Of 12 crystals that contain cobalt, one with a degree of spin polarisation near the Fermi level of 65.91 %, within 3.00 %, is sought. Each candidate is calculated in turn with PBEsol in VASP.

Candidates and their known mean atomic mass:

| candidate | structure | mean atomic mass (u) |
|---|---|---|
| Fe3Co2Ni2 | Cm | 57.5 |
| La2MnCoPb2 | P-4m2 | 134.3 |
| Fe2CoAg | Pmmm | 69.6 |
| Lu2TiCoO6 | Fm-3m | 55.3 |
| MnCo2Ni3 | C2/m | 58.1 |
| CrCoSb4 | P2/m | 99.7 |
| La2TiCoO6 | Fm-3m | 48.1 |
| CdCo3O4 | Pm | 44.2 |
| Fe2Co3Ni3 | Pmmm | 58.1 |
| Co3Pt3Mo2 | Pmmm | 119.2 |
| HfCoNiSi2 | I-4m2 | 70.5 |
| Mn4Co4CO | P4/mmm | 48.3 |

Trend for crystals that contain cobalt from earlier results: higher mean atomic mass, mostly lower degree of spin polarisation near the Fermi level. The candidates are chosen accordingly.

1. Starting with Fe2Co3Ni3, the degree of spin polarisation near the Fermi level comes out as 60.18 %.
2. The result falls short of the target. Next: Lu2TiCoO6, whose mean atomic mass is lower (55.3 u). Result: 84.01 %.
3. Above the target, so the choice moves to a higher mean atomic mass. Fe3Co2Ni2 (57.5 u) gives 67.12 %.

This crystal is the one sought, and the search ends.